### Dependence of the density of WN (wurtzite) on biaxial strain in the (0001) plane

Calculations with PBEsol in VASP 6.6.1 locate the biaxial strain in the (0001) plane that brings the density of WN (wurtzite) to 14.07 g/cm³, within 0.04 g/cm³. The computed data cover only the settings 0, +1, +2 and +3 %.

A first calculation at +3 % yields 13.65 g/cm³. The result is too low, and because stretching a crystal usually lowers its density, the correction points toward +2 %. The run there gives 13.82 g/cm³. A further step, to +1 %, yields 13.99 g/cm³. Going further in the same direction, the run at 0 % gives 14.17 g/cm³. The target of 14.07 g/cm³ lies between the results for the adjacent settings 0 % and +1 %, neither of which is within the tolerance. The search therefore ends without a match. The nearest result, 13.99 g/cm³, belongs to +1 %, and linear interpolation places the target at about +0.6 %.

All runs are summarized below in the order in which they were carried out.

| strain (%) | density (g/cm³) |
|---|---|
| 3 | 13.65 |
| 2 | 13.82 |
| 1 | 13.99 |
| 0 | 14.17 |